This problem asks for the biaxial strain in the (110) plane that brings the mean nearest-neighbour distance of Na2MnCoAs2 (P-4m2) to 2.591 Å, within 0.001 Å. Each run is a MACE-MPA-0 calculation in MACE. Runs are possible at -1.6, -0.8, 0, +0.8 and +1.6 %, and at no intermediate or other setting.

The search begins at 0 %, where the result is 2.601 Å. The result so far is too high, and since stretching a crystal usually moves its atoms apart, the setting −1.6 % is the appropriate next step. It gives 2.580 Å. The straight line through the two most recent results meets the target at roughly −0.76 %. At −0.8 %, the nearest setting available, the result is 2.591 Å. The target is thus met within the tolerance, and the search concludes after three runs.

For reference, all runs are collected in the following table in the sequence in which they were made.

```json
[
  {"strain (%)": 0, "mean nearest-neighbour distance (Å)": 2.601},
  {"strain (%)": -1.6, "mean nearest-neighbour distance (Å)": 2.580},
  {"strain (%)": -0.8, "mean nearest-neighbour distance (Å)": 2.591}
]
```